This part of the data set asks which of 13 crystals that contain sulfur has a longitudinal speed of sound of 3.251 km/s, within 0.100 km/s. The longitudinal speed of sound is calculated for one candidate at a time with PET-OMAD-S in UPET. The following table shows the mean atomic mass of all candidates, known in advance.

```
candidate,mean atomic mass (u)
Ca2ZrSnS6 (P2_1/c),48.2
GaInS3 (P6_3/mmc),56.1
Zn3TeSeS (Imm2),72.5
NbAg3Te2S2 (Cmm2),92.0
WS2O (P4/mmm),66.0
Cd6SeS5 (P31m),76.1
MgAg2SnTe3S (Cc),96.7
NaLi3S2 (Pn-3m),18.0
Hg5Te4S (Imm2),154.5
Zn4Cd6Te3SeS6 (P1),79.5
Li3PSe2S2 (P-42m),34.2
CdAg2SnTe3S (Cc),107.7
Ge3SnS4 (C2/m),58.1
```

Within crystals that contain sulfur, previous results show an opposite trend between the two properties: as the mean atomic mass increases, the longitudinal speed of sound mostly decreases. The next candidate is chosen with this in mind.

The first candidate is Li3PSe2S2, and its longitudinal speed of sound comes out as 4.073 km/s. Too high, so the next choice is Ge3SnS4, whose mean atomic mass is higher (58.1 u). The result is 4.585 km/s. Contrary to the rule of thumb, Ge3SnS4 moved the result away from the target. The mean atomic mass alone does not decide the outcome, and the search goes on. To bring the result down, the search picks a crystal with a higher mean atomic mass: MgAg2SnTe3S (96.7 u). It gives 3.187 km/s. This crystal fits the search, and no further candidates are needed.